Target band gap for ZnCdC4S4N4 (I-4): search over biaxial strain in the (001) plane

This search targets a band gap of 3.480 eV, within 0.007 eV, for ZnCdC4S4N4 (I-4), varying the biaxial strain in the (001) plane. All runs use PBEsol in VASP 6.6.1. Runs can be performed at -2.4, -1.2, 0, +1.2 and +2.4 %, and at no other setting.

The first run, at +1.2 %, gives 3.513 eV. The result exceeds the target. To establish the direction, a second run is made at 0 %. It gives 3.548 eV. A straight line through the last two runs reaches the target at about +2.3 %. The nearest available setting is +2.4 %, which gives 3.480 eV. This is within the tolerance, and the search was stopped after three runs.